**Finding the share of P replaced by As that gives AlIn5P6 (Pmm2) the bulk modulus I want**

The question is at which share of P replaced by As the bulk modulus of AlIn5P6 (Pmm2) reaches 58.84 GPa, within 0.60 GPa, and PBEsol calculations in VASP 6.6.1 are used to find it. The choice is restricted to 0, 33.3, 66.7, 83.3 and 100 %, since those are the only settings at which runs can be made.

The search begins at 100 %, which gives 57.41 GPa. The first run used the setting at the very end of the range, and its result was too low, so the search continued with the settings on the only side left, beginning with 83.3 %. It gave 58.86 GPa. The result is within the tolerance, which ends the search after two runs.